# Target minimum direct gap for Si3GeO8 (C2/m): a search over the biaxial strain in the (001) plane

At which biaxial strain in the (001) plane does the minimum direct gap of Si3GeO8 (C2/m) come to 3.669 eV, within 0.010 eV? I answered this with calculations using PBEsol in VASP 6.6.1. Only -0.5, 0, +0.5 and +1 % can be used as settings.

A first run at 0 % results in 3.849 eV. This is above the target, and a single run does not show which way to go, so I made a second run at -0.5 %. It gives 3.948 eV.

Drawing a straight line through the two most recent results puts the target at roughly +0.91 %. The nearest setting I can use is +1 %. It gives 3.666 eV. This is within the tolerance of the target, so I stopped the search here.